### Finding the biaxial strain in the (0001) plane that gives TiCd2SnO6 (R3) a target band gap

Search over biaxial strain in the (0001) plane for TiCd2SnO6 (R3), target band gap 1.99 eV within 0.01 eV, using LDA in CP2K 2026.2. Before these runs, each structure was relaxed with r2SCAN. Only -1.6, -0.8, 0, +0.8 and +1.6 % are available as settings.

The first setting, 0 %, gives 2.04 eV. Above target, direction unknown. Second run at −1.6 %: 2.12 eV. The last two points, joined by a straight line, give about +1.00 %. Closest available is +0.8 %, giving 1.99 eV. This lies within tolerance. No further runs are needed.